# Screening films that contain indium for a target surface energy

Our task is to find, among 12 films that contain indium, a crystal whose surface energy is 0.46 J/m², within 0.04 J/m². Each candidate is calculated in turn with PBE, using VASP. Earlier calculations have already provided the mean nearest-neighbour distance for all candidates. They are collected in the following table.

| candidate | crystal structure | film | mean nearest-neighbour distance (Å) |
|---|---|---|---|
| AlIn2As3(100) | I-4m2 | 6.4 Å | 2.580 |
| InAg(11-20) | P3m1 | 4.9 Å | 2.849 |
| SrIn2P2(11-20) | P6_3/mmc | 8.3 Å | 2.628 |
| InN(11-20) | wurtzite | 7.1 Å | 2.123 |
| YScIn2N4(010) | C2/m | 6.7 Å | 2.163 |
| Al3In2As3P2(11-20) | R3m | 8.2 Å | 2.449 |
| YScInN3(010) | Imm2 | 7.1 Å | 2.297 |
| InAuAsCl(100) | Pmn2_1 | 4.1 Å | 2.516 |
| In5Sb3As2(100) | I-4m2 | 6.9 Å | 2.762 |
| Sc4InN5(100) | I4/m | 7.2 Å | 2.119 |
| In2O3(010) | Pbcn | 8.4 Å | 2.130 |
| In2SbP(11-20) | R-3m | 6.0 Å | 2.754 |

To choose the next candidate, we use a trend seen in earlier results for films that contain indium: where the mean nearest-neighbour distance is larger, the surface energy is mostly lower.

1. The first candidate is In5Sb3As2(100), and its surface energy comes out as 0.40 J/m².
2. The result is below the target. We therefore try In2SbP(11-20), with a smaller mean nearest-neighbour distance of 2.754 Å, and obtain 0.48 J/m².

That is close enough to the target of 0.46 J/m², so this crystal is our answer.